**Defect formation energy across titanium vacancies: searching for a target value**

To find which of 14 titanium vacancies has a defect formation energy of 3.2 eV within 0.4 eV, I calculated the defect formation energy for one candidate at a time with PBE in the unnamed plane-wave code.

From earlier calculations we already know the outward shift of the neighbours of each candidate:

\begin{tabular}{lrrr}
\hline
candidate & crystal structure & defect & mean outward shift of neighbours (Å) \\
\hline
TiTeS & – & Ti vacancy, sheet, cell of 35 atoms & 0.084 \\
Ti4NiPt3Si8 & Pm & Ti vacancy (next to 2 Pt and 6 Si), cell of 31 atoms & -0.208 \\
Ti3MoSi8 & Imm2 & Ti vacancy (site 2 of 2), cell of 35 atoms & -0.111 \\
ZrHfTi2W8 & P3m1 & Ti vacancy (next to 1 Hf, 3 Ti and 12 W), cell of 35 atoms & 0.014 \\
NaTi2BiO6 & R3 & Ti vacancy (6-fold site), cell of 29 atoms & 0.290 \\
Ti2N & P4\_2/mnm & Ti vacancy, cell of 23 atoms & 0.026 \\
BaTi2PbO6 & Imm2 & Ti vacancy, cell of 29 atoms & 0.278 \\
Ti2AlNi2P & R3m & Ti vacancy (4-fold site), cell of 23 atoms & -0.028 \\
TiCoSb & half-Heusler & Ti vacancy, cell of 23 atoms & 0.023 \\
TiAl4W & Amm2 & Ti vacancy, cell of 35 atoms & -0.039 \\
La4Ti5Te3O24 & P1 & Ti vacancy (site 1 of 5), cell of 35 atoms & 0.231 \\
TiMo2Si6 & C222 & Ti vacancy, cell of 35 atoms & -0.053 \\
Ti3WC2 & Ima2 & Ti vacancy (site 2 of 2), cell of 23 atoms & -0.006 \\
TiAlNi2 & Heusler & Ti vacancy, cell of 31 atoms & 0.031 \\
\hline
\end{tabular}

Among titanium vacancies, a larger outward shift of the neighbours has mostly gone together with a higher defect formation energy in earlier results, and we can use that to pick candidates.

The calculation for the Ti vacancy in ZrHfTi2W8, the first candidate, gives 5.6 eV.

Too high. A smaller outward shift of the neighbours should help, so the Ti vacancy in TiMo2Si6 is next, with an outward shift of the neighbours of −0.053 Å, and it gives 3.1 eV.

So this crystal is the one, found after two runs.